The following runs, performed with PBE+D4 in the unnamed plane-wave code, seek the volume per atom that brings the band gap of InP (zinc blende) to 0.75 eV, with a tolerance of 0.02 eV. Calculations are available only at the following settings: 23.657, 24.537, 25.048, 25.343, 25.559, 25.771 and 26.174 Å³.

The initial setting is 25.559 Å³, and the corresponding result is 0.63 eV. As the result falls short of the target and the direction of change is not yet known, a further run follows at 25.048 Å³, giving 0.74 eV. This lies within the tolerance around the target of 0.75 eV, and the search ends after two runs.